Biaxial strain in the (0001) plane as a control on the density of LaRe3Si2 (P6/mmm)

Using PBEsol in GPAW 26.7.0, we look for the biaxial strain in the (0001) plane that brings the density of LaRe3Si2 (P6/mmm) to 11.85 g/cm³, allowing a tolerance of 0.02 g/cm³. It should be kept in mind that the calculations were restricted to 0, +1, +2 and +3 %.

Starting at 0 %, the result is 12.23 g/cm³.
The current value is too high, and the physics offers a clear guide here: stretching a crystal usually lowers its density. Following this, the search turns to +1 %, where the value is 12.09 g/cm³.
A linear estimate from the last two results places the target near +2.7 %. We therefore run at +3 %, the closest available setting, and obtain 11.84 g/cm³.
With the result now inside the tolerance, the search ends. It required three runs in all.